Among 10 crystals with the zinc-blende structure, we looked for a crystal whose band gap came to 0.452 eV, to within 0.100 eV, running WC in PySCF for one candidate at a time. All the crystal structures had been relaxed beforehand with PBE, and those were the structures the calculations used. What we knew going in was the mean atomic mass of each candidate, shown below.

| candidate | mean atomic mass (u) |
|---|---|
| SiSn | 73.40 |
| BP | 20.89 |
| GeSn | 95.67 |
| GeC | 42.32 |
| SiGe | 50.36 |
| AlN | 20.49 |
| GaP | 50.35 |
| AlAs | 50.95 |
| BN | 12.41 |
| InAs | 94.87 |

The choice was guided by earlier results for crystals with the zinc-blende structure, where those with a higher mean atomic mass mostly had a smaller band gap.

We picked GaP to start with, and it came out at 1.418 eV. That was too high, so the next crystal had a higher mean atomic mass. It was SiSn, with 73.40 u, and it gave 0.428 eV. So this crystal was the one, and the search ended.